The shear strain between [001] and [010] is sought at which Al2Ga2AsP3 (Amm2) has a minimum direct gap of 1.61 eV within 0.03 eV. Each run is an SCAN calculation in GPAW. Runs can be performed at 0, +1.8, +3.6 and +5.4 % and at no other setting.

A first run at 0 % yields 1.76 eV.

The first run used an extreme setting and gave a value that is too high, which leaves settings on one side only. The next is +1.8 %, giving 1.75 eV.

The last step went the right way but not far enough, so the next run is at +3.6 %, further on. It gives 1.66 eV.

A straight line through the last two runs reaches the target at about +4.6 %. The nearest available setting, +5.4 %, gives 1.53 eV.

No setting meets the tolerance. The target 1.61 eV lies between the results for +3.6 % and +5.4 %, but neither is close enough. The nearest is +3.6 %, with 1.66 eV. Linear interpolation reaches the target at about +4.3 %.

All runs described above, in order of execution:

```
strain (%)  minimum direct gap (eV)
0                              1.76
1.8                            1.75
3.6                            1.66
5.4                            1.53
```